I looked for the biaxial strain in the (0001) plane at which the volume per atom of ScFeBi2O6 (R3) comes to 13.03 Å³, within 0.02 Å³, using PBEsol in the unnamed plane-wave code. The available settings for runs are 0, +0.75, +1.5 and +2.25 %, and no others.

The first setting is +1.5 %. The result is 13.16 Å³. The value so far is too high. Since stretching a crystal usually gives it more volume, the next run was 0 %, which gave 12.92 Å³.

The last two runs give a linear estimate of about +0.69 %. The next run is at +0.75 %, the nearest setting, and gives 13.04 Å³. The result is within the tolerance. The search is finished after three runs.